### Share of Cl replaced by I as a route to a target mean nearest-neighbour distance in Ca6As2Br3Cl3 (P-4m2)

The question here is the share of Cl replaced by I at which Ca6As2Br3Cl3 (P-4m2) attains a mean nearest-neighbour distance of 2.948 Å, within 0.005 Å, and it is answered by calculations with PBEsol in Quantum ESPRESSO 7.5. Runs could be performed at 0, 33.3, 66.7 and 100 % and at no other settings.

Starting at 33.3 %, the value obtained is 2.871 Å. The value falls short of the target, and with only one run the direction is unknown. A second run at 100 % gives 2.951 Å.

Since this is within the tolerance of the target value, the search was complete after two runs. By interpolation, the value would be exactly 2.948 Å at about 97.5 %.